Target: volume per atom of BN (zinc blende) equal to 5.81 Å³ within 0.01 Å³, varying pressure. Method PBEsol, code Quantum ESPRESSO. Only 0, 2, 4 and 6 GPa can be run, and nothing in between.

At 0 GPa the result is 5.87 Å³. The value so far is too high. Since pressure lowers the volume per atom, the next setting to try is 4 GPa, which gives 5.81 Å³. That is within the tolerance of the target, so the search stops here after two runs.